At which biaxial strain in the (010) plane does the density of InBr (Cmcm) come to 5.65 g/cm³, within 0.01 g/cm³? We answer this with calculations using LDA in CP2K 2026.2. Calculations were possible only at -4.5, -3, -1.5 and 0 %.

The search begins at 0 %, with a result of 5.56 g/cm³.

The value so far is too low. Since stretching a crystal usually lowers its density, the next setting should lie on the side that corrects this, so we try -1.5 %, which gives 5.65 g/cm³.

That is close enough to the target of 5.65 g/cm³, and the search stops after two runs.